For Al3Cu2Ir (Fmm2), the lattice parameter b depends on the pressure. This search finds the pressure that gives a lattice parameter b of 8.2700 Å, within 0.0040 Å. The calculations are done with PET-MAD-S 1.6 in UPET. Calculations are restricted to the settings 0, 1.5, 3 and 6 GPa.

The search starts at 0 GPa. The result is 8.2955 Å. The current value is too high. It is known that pressure usually shortens the lattice parameters. The search therefore moves to 3 GPa, which gives 8.2487 Å. A linear estimate from the last two runs puts the target near 1.6 GPa. The closest setting that can be used is 1.5 GPa. It gives 8.2713 Å. This value lies within the tolerance. The search is complete after three runs.

The runs described above are listed below in chronological order.

| pressure (GPa) | b (Å) |
|---|---|
| 0 | 8.2955 |
| 3 | 8.2487 |
| 1.5 | 8.2713 |